Task: find the share of S replaced by Se at which the bulk modulus of CaS (rock salt) reaches 51.8 GPa, within 0.5 GPa. We answer this with PBEsol calculations in VASP. The available settings are 0, 25, 50, 75 and 100 %. No other values can be used.

We start at 50 %. The result is 56.4 GPa. The value is too high. We do not yet know the direction. A second run at 0 % gives 61.6 GPa.

A linear estimate from the last two runs gives about 94 %. The nearest setting available is 100 %. There we get 52.1 GPa. This is close enough to 51.8 GPa. We stop after three runs.